### Dependence of the volume per atom of Li2O (antifluorite) on strain along [001] under uniaxial stress

This section finds, by PBEsol+D3(BJ) calculations in SIESTA, the strain along [001] under uniaxial stress at which the volume per atom of Li2O (antifluorite) comes within 0.01 Å³ of 8.04 Å³. Calculations are available only at 0, +1.5, +3 and +4.5 %.

Run 1: 0 %, result 7.85 Å³. The result is too low. The next setting, +1.5 %, was taken on the side indicated by the fact that stretching a crystal usually gives it more volume. It gave 7.94 Å³. A straight line through the last two results puts the target near +3.2 %. At +3 %, the nearest setting available, the value is 8.04 Å³. This is within the tolerance of the target, and the search ends.